We seek a crystal among 12 crystals that contain oxygen with a density of 4.8 g/cm³, within 0.2 g/cm³. The density is computed for one candidate at a time. The calculations use r2SCAN in VASP 6.6.1. For every candidate, the mean atomic mass is already known. It is listed below.

```
candidate,mean atomic mass (u)
FeCO3 (R-3c),23.2
YNbPb2O6 (P4/mmm),69.2
In2CuGeO6 (P-6m2),46.2
SnSiO4 (P2_12_12),35.1
KScNb2O6 (P4/mmm),36.6
ZnGe2SnO7 (C2),40.1
VFeO4 (Cmmm),28.5
CsRbAl2As2O7 (Imm2),41.1
Hf2SiSnO8 (Immm),52.6
ZrSiO4 (Pmmm),30.6
LaLuSc2O6 (P4/mmm),50.0
Li3VO4 (I-42m),17.0
```

Among crystals that contain oxygen, a higher mean atomic mass mostly goes with a higher density. Earlier results show this. We use it to pick the next candidate. The first calculation is for In2CuGeO6. It yields 6.5 g/cm³. Too high. The next candidate needs a lower mean atomic mass. We take ZrSiO4, at 30.6 u. The result is 4.8 g/cm³. This crystal meets the target of 4.8 g/cm³. The search stops here.